# SiGeN2O (P2_1): locating the biaxial strain in the (100) plane that yields a chosen volume per atom

The question is at which biaxial strain in the (100) plane the volume per atom of SiGeN2O (P2_1) reaches 13.17 Å³, within 0.02 Å³. Calculations with PET-OMAD-S in UPET 0.3.1 are used to answer it. No settings other than -0.75, 0, +0.75 and +1.5 % could be computed in this series.

A first calculation was made at 0 %. It gave 12.89 Å³.
The present result is too low, and because stretching a crystal usually gives it more volume, the appropriate side of the range is clear. The next run, at +0.75 %, returned 13.02 Å³.
A linear estimate from the last two results places the target near +1.62 %. The run at +1.5 %, the closest setting available, gave 13.16 Å³.
The target is thus met within the tolerance, and the search concludes.